### Finding a crystal with a chosen ionisation energy among films that contain germanium

Among 9 films that contain germanium, we look for one whose ionisation energy comes to 4.971 eV, allowing 0.100 eV either way. We calculate the ionisation energy with PBE in the unnamed plane-wave code, one crystal at a time.

The following table gives one value per candidate: its mean nearest-neighbour distance, as found in earlier calculations.

```
candidate           crystal structure                     film  mean nearest-neighbour distance (Å)
GeSnO4(010)                      Cmmm                    6.6 Å                                1.944
Mg4SiGe(101)                   P4/mmm                    3.6 Å                                2.716
K2Au2GeSe4(010)                  Fddd                    7.0 Å                                2.612
CaMgGe(110)              half-Heusler                   14.4 Å                                2.870
GeSnTeSe(11-20)                   R3m                   19.1 Å                                2.760
GeTe(11-20)                       R3m                    6.3 Å                                2.692
ZrGeO4(010)                      Cmmm                   16.9 Å                                1.955
MgZn3CdGeO6(10-10)                  –  10 Å, Ge at the surface                                1.977
Ag4GeCS6(010)                      Cm                   11.8 Å                                2.142
```

Earlier calculations on films that contain germanium show a trend that guides our choice: crystals of this kind with a larger mean nearest-neighbour distance mostly have a lower ionisation energy. We begin the search with Mg4SiGe(101). The result is 3.547 eV. Since the value is too low, a crystal with a smaller mean nearest-neighbour distance is chosen next. This is Ag4GeCS6(010), with 2.142 Å, and it gives 5.460 eV. The result is above the target. Moving to a larger mean nearest-neighbour distance leads to K2Au2GeSe4(010), whose mean nearest-neighbour distance is 2.612 Å. The calculation gives 5.115 eV. Since the value exceeds the target, the next candidate should have a larger mean nearest-neighbour distance. The calculation for GeTe(11-20), whose mean nearest-neighbour distance is 2.692 Å, gives 4.996 eV. Because this result is within the tolerance, this crystal is the one we were looking for.